Runs with HSE06 in PySCF determine the biaxial strain in the (0001) plane at which HgS (P3_221) has a band gap of 1.92 eV, within 0.01 eV. A separate method, PBE+D3(BJ), supplies the relaxed crystal structures used here. Only the settings -3, -2, -1 and 0 % are available for this search.

The search begins at -2 %, which yields 1.84 eV. The result lies below the target. A second run at -1 % shows the direction and gives 1.93 eV.

The value falls within the tolerance of the target, which ends the search. An interpolation between the runs puts the exact value of 1.92 eV near -1.11 %.